Runs with MACE-MPA-0 in MACE are used to find the biaxial strain in the (001) plane at which GeTe (rock salt) reaches an in-plane stress of 3.45 GPa. A deviation of up to 0.40 GPa is accepted. The runs are limited to -3, -1.5, +1.5 and +3 %.

We start at −1.5 %. The result is −2.37 GPa. So far the result is too low. Since more stretching needs more tensile stress, the next run uses +1.5 %. The result is 1.99 GPa.

The last two runs, joined by a straight line, hit the target near +2.5 %. The closest available setting is +3 %, which gives 3.66 GPa. This is close enough to the target of 3.45 GPa. The search is complete.